At which shear strain between [100] and [010] does the mean nearest-neighbour distance of Al3Cu2Ag (P2/m) come to 2.610 Å, within 0.001 Å? I tried to answer this with r2SCAN calculations in VASP. Only the following settings could be computed: 0, +0.75, +1.5 and +2.25 %.

I started at +1.5 % and got 2.601 Å. The result is too low, and I do not yet know which way to turn. At +0.75 %, I get 2.606 Å.

By a straight line through the last two points, the target should lie around +0.15 %. At 0 %, the nearest setting, the result is 2.610 Å. That is close enough to the target of 2.610 Å, so the search ends after three runs.